This section searches 10 crystals that contain ruthenium for a crystal with a mean nearest-neighbour distance of 2.585 Å, allowing a deviation of 0.030 Å. Calculations with r2SCAN in the unnamed plane-wave code are carried out for one candidate after another. The mean atomic mass of each candidate is already known and is listed in the table below.

```
candidate            mean atomic mass (u)
Al4CoNiRu2 (I4/mmm)                 53.46
RuMo (P-3m1)                        98.51
SrRuO3 (I4/mcm)                     47.34
Ba2LaRuO6 (R-3)                     61.06
RuO2 (rutile)                       44.36
RuB2 (Pmmn)                         40.90
PdRu (P-6m2)                       103.75
Ba2ScRuO6 (Fm-3m)                   51.67
Ba2TiRuO6 (P4/mmm)                  51.96
Co2Ni2RuSi10 (R3m)                  41.14
```

Earlier results for crystals that contain ruthenium show that those with a higher mean atomic mass mostly have a larger mean nearest-neighbour distance. This guides the choice of candidates.

1. The calculation for Ba2ScRuO6, the first candidate, gives 2.162 Å.
2. The result lies below the target, so the search turns to RuMo, whose mean atomic mass of 98.51 u is higher. Its calculated value is 2.678 Å.
3. The value exceeds the target. The next choice is Ba2LaRuO6, which has a lower mean atomic mass of 61.06 u, and the calculation gives 2.163 Å.

The interval from 61.06 u to 98.51 u is where, according to the results and the guiding rule, the mean atomic mass of the wanted crystal should lie. None of the candidates not yet computed falls inside it, and the search therefore ended without a result. Its closest approach was RuMo, at 2.678 Å.